**Finding the strain along [001] under uniaxial stress that gives C (diamond) a wanted lattice thermal conductivity at 300 K**

The aim is to find the strain along [001] under uniaxial stress at which C (diamond) has a lattice thermal conductivity at 300 K of 2133.4 W/(m K), to within 10.0 W/(m K). Runs are made with PET-OMat-S in UPET 0.3.1. Only the following settings can be run: -0.8, 0, +0.8 and +1.6 %.

Run 1 is at 0 %. It gives 2215.1 W/(m K). The result lies above the target. To find the direction, a second point is calculated at −0.8 %. It gives 2272.4 W/(m K). A straight line through the last two runs reaches the target at about +1.14 %. The nearest available setting is +0.8 %, which gives 2134.2 W/(m K). This meets the target: at +0.8 % the value is 2134.2 W/(m K). The search took three runs.